# Crystals that contain phosphorus and their band gaps: finding the one we needed

The search ran over 8 crystals that contain phosphorus, looking for a band gap of 0.9 eV within 0.1 eV. Candidates were calculated one after another with HSE06@PBE in GPAW. The structures we used had already been relaxed with PBEsol, a different method from the one used here.

The table below gave the mean atomic mass of each candidate, known before the search started.

```json
[
  {"candidate": "Al3AsP2", "structure": "C222", "mean atomic mass (u)": 36.30},
  {"candidate": "K2Zr2Au2PN3", "structure": "Fmm2", "mean atomic mass (u)": 72.76},
  {"candidate": "GaB2P3", "structure": "Imm2", "mean atomic mass (u)": 30.71},
  {"candidate": "Cd2Ag2AsPO8", "structure": "Amm2", "mean atomic mass (u)": 48.17},
  {"candidate": "SrLiIn3P4", "structure": "P-43m", "mean atomic mass (u)": 62.55},
  {"candidate": "LiMgP", "structure": "half-Heusler", "mean atomic mass (u)": 20.74},
  {"candidate": "SrZn2P2", "structure": "P-3m1", "mean atomic mass (u)": 56.07},
  {"candidate": "Al2BAsP2", "structure": "I-4m2", "mean atomic mass (u)": 33.61}
]
```

We relied on a trend from earlier results for crystals that contain phosphorus: a higher mean atomic mass mostly came with a smaller band gap. We started with SrLiIn3P4, which gave 1.1 eV. With the result above the target, we chose K2Zr2Au2PN3, which had a higher mean atomic mass at 72.76 u, and got 1.0 eV. That matched 0.9 eV, which made this the crystal we had been after.